The goal is a lattice parameter a of 3.9868 Å for Al3Co2 (P-3m1), within 0.0001 Å. We vary the share of Co replaced by Ni and calculate each setting with r2SCAN in VASP 6.6.1. We pick the answer from 0, 33.3, 50, 83.3 and 100 %, because those are the only settings we can run.

Starting at 83.3 %, we obtain 3.9962 Å. The value is too high. With only one run we cannot tell the direction, so a second run at 100 % follows and gives 4.0022 Å. The linear estimate from the last two runs points to about 57 %, so we run the nearest setting, 50 %, and get 3.9873 Å. Since the last step helps but is too small, we go on to 33.3 % and obtain 3.9868 Å. The result falls within the tolerance, and we stop after four runs.